The aim here is to find the biaxial strain in the (100) plane at which TiTa4WC6 (C2/m) has a volume per atom of 10.616 Å³, within 0.030 Å³. The volume per atom was calculated with vdW-DF-cx in SIESTA. The setting can take only the values -2.4, -1.2, 0, +1.2 and +2.4 %, and no other values were available for the calculations.

We started at +1.2 %, which gives 10.935 Å³. At this point the value is too high. It is known that stretching a crystal usually gives it more volume. Following this, we chose -1.2 %, which gives 10.612 Å³. That result lies within the tolerance, so the search stops after two runs.